# CsLaSn2O6 (P4/mmm): finding the strain along [001] under uniaxial stress that gives the wanted band gap

At what strain along [001] under uniaxial stress does the band gap of CsLaSn2O6 (P4/mmm) reach 1.674 eV, within 0.006 eV? We answer this with r2SCAN+rVV10 calculations in VASP 6.6.1. The crystal structures were relaxed beforehand with a different method, r2SCAN. The calculations can be done at -1.5, -1, -0.5 and 0 %. No other settings are available.

The first run, at -1 %, gives 1.716 eV. The result is too high. To see which way to go, we need a second run. At -1.5 % we get 1.754 eV. Draw a straight line through the last two results. It hits the target near -0.45 %. We run at -0.5 %, the closest setting we have, and get 1.675 eV. Good, that is within the tolerance. No more runs are needed.

The following table sums up the runs. Rows follow the order in which they were made.

<table>
<tr><th>strain (%)</th><th>band gap (eV)</th></tr>
<tr><td>-1</td><td>1.716</td></tr>
<tr><td>-1.5</td><td>1.754</td></tr>
<tr><td>-0.5</td><td>1.675</td></tr>
</table>